### BeS (zinc blende): setting the lattice parameter a by changing the share of S replaced by O

The target is a lattice parameter a of 4.5988 Å for BeS (zinc blende), with a tolerance of 0.0500 Å. The share of S replaced by O is varied, and each setting is calculated with AM05 in VASP 6.6.1. Only the values 0, 25, 75 and 100 % can be sampled in the calculations.

The first run, at 100 %, gives 3.8081 Å. Run one used the outermost setting, and the value came out too low. The remaining settings are all on one side. The search moved to 75 %. This run gave 4.0973 Å.

A linear estimate from the last two runs puts the target near 32 %. The closest setting is 25 %. It gives 4.5950 Å. This is within the tolerance of the target. The search ends here.